Looking among crystals that contain sulfur for one with the wanted maximum zone-centre phonon frequency without LO shift

We want to find, among 12 crystals that contain sulfur, one with a maximum zone-centre phonon frequency without LO shift of 261.9 cm⁻¹, give or take 5.0 cm⁻¹. I calculate the maximum zone-centre phonon frequency without LO shift with PET-OMat-S in UPET for one candidate after the other. We already have the mean nearest-neighbour distance of each candidate from earlier calculations. I have listed them here:

```json
[
  {"candidate": "Mg5Te2S3", "structure": "R3m", "mean nearest-neighbour distance (Å)": 2.533},
  {"candidate": "Zn2Hg2TeSeS2", "structure": "Pm", "mean nearest-neighbour distance (Å)": 2.469},
  {"candidate": "MgPb2S3", "structure": "P-3m1", "mean nearest-neighbour distance (Å)": 2.828},
  {"candidate": "Mg3Hg2Se3S2", "structure": "R3m", "mean nearest-neighbour distance (Å)": 2.561},
  {"candidate": "Cd2Pb2TeSeS2", "structure": "Amm2", "mean nearest-neighbour distance (Å)": 2.724},
  {"candidate": "BePbS2", "structure": "P4/mmm", "mean nearest-neighbour distance (Å)": 2.742},
  {"candidate": "Cu3PS3", "structure": "R3c", "mean nearest-neighbour distance (Å)": 2.213},
  {"candidate": "Ba2TaBiS6", "structure": "R-3", "mean nearest-neighbour distance (Å)": 2.626},
  {"candidate": "Al3AsS3", "structure": "R3m", "mean nearest-neighbour distance (Å)": 2.435},
  {"candidate": "ZnSnSeS", "structure": "P3m1", "mean nearest-neighbour distance (Å)": 2.528},
  {"candidate": "Al2S3", "structure": "R-3c", "mean nearest-neighbour distance (Å)": 2.396},
  {"candidate": "Nb4Se3S", "structure": "P-6m2", "mean nearest-neighbour distance (Å)": 2.576}
]
```

The choice was guided by earlier results for crystals that contain sulfur, where those with a larger mean nearest-neighbour distance mostly had a lower maximum zone-centre phonon frequency without LO shift. The first candidate was Zn2Hg2TeSeS2, with a maximum zone-centre phonon frequency without LO shift of 281.0 cm⁻¹. Too high, so the search moved to a larger mean nearest-neighbour distance. The next candidate, Mg5Te2S3 with 2.533 Å, gave 380.0 cm⁻¹. Against the rule of thumb, Mg5Te2S3 took the result further from the target. So the mean nearest-neighbour distance is only part of the picture, and the search continues. Since the result is above the target, I moved to a larger mean nearest-neighbour distance and took MgPb2S3 (2.828 Å), which gave 262.1 cm⁻¹. That matches the target of 261.9 cm⁻¹ within the tolerance, so this is the crystal I was looking for. It took three runs to find it.